Among 12 films with (11-20) faces that contain oxygen, we look for a work function of 4.215 eV, allowing 0.100 eV. Candidates are calculated one after another with r2SCAN in the unnamed plane-wave code.

From earlier calculations, the candidates have the following values of mean nearest-neighbour distance.

```
candidate         crystal structure    film  mean nearest-neighbour distance (Å)
WO3(11-20)                   P6/mmm   5.0 Å                               1.8069
SrZrO2(11-20)                   R3m   3.6 Å                               2.1850
LiOsO3(11-20)                  R-3c   7.6 Å                               1.8564
Ti6NO2(11-20)                 P-31m   7.7 Å                               2.0326
LiTiO2(11-20)                  R-3m   5.8 Å                               1.9287
TiAlBi2O6(11-20)                R-3   8.3 Å                               1.9445
InCuO2(11-20)                  P3m1   7.0 Å                               1.9648
La2CoCuO6(11-20)                R-3   5.5 Å                               1.9410
MoGeO2(11-20)                  R-3m   5.6 Å                               2.0260
RuO3(11-20)                  P6_322  11.8 Å                               1.8198
CaRu2O6(11-20)                P-31m   7.8 Å                               1.9022
Mo2O3(11-20)                   R-3c   9.3 Å                               2.0143
```

We are guided by a trend from earlier results for films with (11-20) faces that contain oxygen: a larger mean nearest-neighbour distance mostly comes with a smaller work function.

Our first calculation, for WO3(11-20), yields 5.904 eV.

The value is above the target. The next candidate should have a larger mean nearest-neighbour distance. TiAlBi2O6(11-20) has 1.9445 Å, and it gives 4.184 eV.

With this result the crystal meets the target of 4.215 eV, and we stop after two runs.